# Crystals that contain magnesium: selection by minimum direct gap

The aim was to find which of 16 crystals that contain magnesium had a minimum direct gap of 3.410 eV, within 0.090 eV. The minimum direct gap was calculated with LAK in VASP 6.6.1 for one candidate at a time. Before these calculations, the structures were relaxed with PBE.

The candidates are listed below together with their mean atomic mass, which was known in advance.

```
candidate    structure  mean atomic mass (u)
MgZn3HgSe5         R3m                    82
Mg4SiSnO8        F-43m                    27
Mg4CdSe5           R3m                    60
MgGe2O5           Cmcm                    31
Mg2ZrGeO6           R3                    31
MgZn3HgS5          R3m                    58
MgZnIn4O8        F-43m                    48
Mg6Te5Se          P3m1                    72
MgMoPb2O6        Fm-3m                    63
MgCdSeS            R3m                    62
Mg3Zn2O5          R-3m                    28
Mg2Zn5CdTe8        R3m                    94
Mg3ZnO4          P-43m                    25
CaMgC4              Cm                    19
MgZnO2              Pm                    30
Mg2Zn3S5           R3m                    41
```

In earlier results for crystals that contain magnesium, crystals whose mean atomic mass was higher mostly had a smaller minimum direct gap. Candidates were chosen with this in mind.

The first calculation, for MgZnO2, yielded 2.348 eV. The value lay below the target, so the search moved to a lower mean atomic mass. For CaMgC4, with 19 u, the calculation gave 3.492 eV. The value agreed with the target of 3.410 eV, so this crystal was taken as the one sought.